**Finding the biaxial strain in the (100) plane that gives HfPtS4 (P2/m) a target mean nearest-neighbour distance**

The question addressed here is what biaxial strain in the (100) plane gives HfPtS4 (P2/m) a mean nearest-neighbour distance of 2.490 Å, to within 0.001 Å. Each step is a calculation with rVV10, carried out in Quantum ESPRESSO. The available settings are limited to -1.5, 0, +1.5 and +3 %.

A first calculation at 0 % returns 2.482 Å. It is known that stretching a crystal usually moves its atoms apart. As the value at this point was too low, +3 % was chosen next and returned 2.498 Å.

The last two runs, joined by a straight line, point to about +1.5 %. Taking the nearest available setting, +1.5 %, gives 2.490 Å. As this is close enough to the target of 2.490 Å, no further runs were needed.